From 10 crystals that contain chlorine, a crystal is to be identified whose density is 4.3 g/cm³, within 0.1 g/cm³. The density is obtained one candidate at a time from WC calculations in SIESTA.

The mean atomic mass is known for every candidate and is given in the following table.

```
candidate          mean atomic mass (u)
KNa3Cl4 (Pm-3m)                   31.23
Ca4ClF7 (Pm)                      27.40
TlCl (rock salt)                 119.91
CsRbSCl6 (F-43m)                  51.46
KClO3 (R3m)                       24.51
Ba3CaCl4F4 (I4mm)                 55.82
K3BrCl2 (Immm)                    44.68
Cs2PtCl6 (Fm-3m)                  74.84
NaAgCl2 (R3m)                     50.44
Cs2KGaCl6 (F-43m)                 58.73
```

Since earlier results for crystals that contain chlorine show that a higher mean atomic mass mostly accompanies a higher density, this relation serves as a guide in choosing among the candidates.

The first crystal calculated is KClO3, with a result of 2.6 g/cm³. As the value falls short of the target, the next candidate should have a higher mean atomic mass. This is Cs2KGaCl6, at 58.73 u, which gives 3.0 g/cm³. The value is too low. Taking Cs2PtCl6 next, whose mean atomic mass is 74.84 u and thus higher, gives 4.3 g/cm³. This lies within the tolerance, and the crystal is accordingly the one sought.